This section follows a search for the strain along [001] under uniaxial stress at which the volume per atom of CaSe (rock salt) equals 25.63 Å³ within 0.02 Å³, using PBEsol in VASP. Runs exist for 0, +0.75, +1.5 and +2.25 % and for no other settings, so the question has to be answered on this grid.

Our first run is at 0 %. It gives 25.35 Å³. As stretching a crystal usually gives it more volume, and the present value is too low, the search moves towards +0.75 %. With this setting we obtain 25.49 Å³.

Drawing a straight line through the last two results, we expect the target near +1.50 %. We run the closest available setting, +1.5 %, and obtain 25.63 Å³. This agrees with the target within the tolerance, which concludes the search.

The table below lists every run described above, in the order in which it was made.

```
strain (%),volume per atom (Å³)
0,25.35
0.75,25.49
1.5,25.63
```